## Finding the pressure at which P (Pm-3m) reaches a given lattice parameter a

At which pressure does P (Pm-3m) have a lattice parameter a of 2.389 Å, within 0.003 Å? The calculations below, done with r2SCAN+D3(BJ) in GPAW 26.7.0, answer this. The setup allows runs at 0, 2.5, 5 and 10 GPa and at no other settings.

Starting at 0 GPa gives 2.420 Å. The value so far is too high. Since pressure usually shortens the lattice parameters, the next run was 2.5 GPa, which gave 2.404 Å. The last two runs give a linear estimate of about 4.8 GPa. The next run is at 5 GPa, the nearest setting, and gives 2.390 Å. That is close enough to 2.389 Å, so no further runs are needed.

For reference, the full list of runs, oldest first:

```
pressure (GPa)	a (Å)
0	2.420
2.5	2.404
5	2.390
```